Which of these 10 crystals that contain selenium reaches a density of 3.515 g/cm³, within 0.080 g/cm³? We find out by running PET-OMat-S+D3(BJ) in UPET on one candidate after another. For each candidate we already know the mean atomic mass, shown in the table below.

```
candidate    structure  mean atomic mass (u)
Zn4Te2SeS           Pm                    78
Zr3SnSe7S         P3m1                    81
AlGa3Te2Se2         Cm                    81
Ca2Mg4Se3S3       P2/m                    43
AlSe             P-6m2                    53
GaInTeSe           R3m                    98
Ga2In4Se3S3         Cm                    78
HfSnSeS3          P3m1                    79
Al2GaSe2S           Cm                    52
W4Se3S5             Pm                    94
```

Earlier results for crystals that contain selenium show that those with a higher mean atomic mass mostly have a higher density. We use this to guide the choice.

First up is HfSnSeS3, with a density of 5.705 g/cm³. The value is too high. Going to a lower mean atomic mass, the next candidate is Al2GaSe2S at 52 u, giving 3.698 g/cm³. That is too high, so next we take a crystal with a lower mean atomic mass: Ca2Mg4Se3S3, whose mean atomic mass is 43 u. It gives 3.489 g/cm³. That matches 3.515 g/cm³ within the tolerance, so this crystal is our answer.